# Worked example: the biaxial strain in the (001) plane at which Mn3NiN (P-4m2) reaches a given density of states near the Fermi level

For Mn3NiN (P-4m2) we seek the biaxial strain in the (001) plane that brings its density of states near the Fermi level to 1.000 states/eV per atom, allowing a tolerance of 0.007 states/eV per atom. The calculations are run with PBEsol in VASP 6.6.1. Only the settings -2.4, -1.2, 0, +1.2 and +2.4 % can be computed. Intermediate values are not available.

A first calculation at 0 % yields 0.929 states/eV per atom.

Too low so far. To learn which way the value moves, we add a run at -2.4 %, which yields 0.995 states/eV per atom.

The value is now close enough to 1.000 states/eV per atom, and no further runs are needed.